**Data on AlBN2 (P3m1): mean nearest-neighbour distance versus biaxial strain in the (0001) plane**

This section follows a search for the biaxial strain in the (0001) plane that brings the mean nearest-neighbour distance of AlBN2 (P3m1) to 1.6206 Å, with a tolerance of 0.0010 Å, based on PBEsol runs in ABINIT. Runs are available at -3.6, -2.4, -1.2 and 0 % and at no other settings, which means the setting in question can only be one of these.

At 0 %, the first value obtained is 1.6420 Å.

It is known that stretching a crystal usually moves its atoms apart. With the current value too high, this pointed the search toward -2.4 %, and the run there gave 1.6282 Å.

A linear estimate from the last two results places the target near -3.7 %. The closest setting available is -3.6 %, where the value is 1.6210 Å.

The result is within the tolerance of the target, which concludes the search.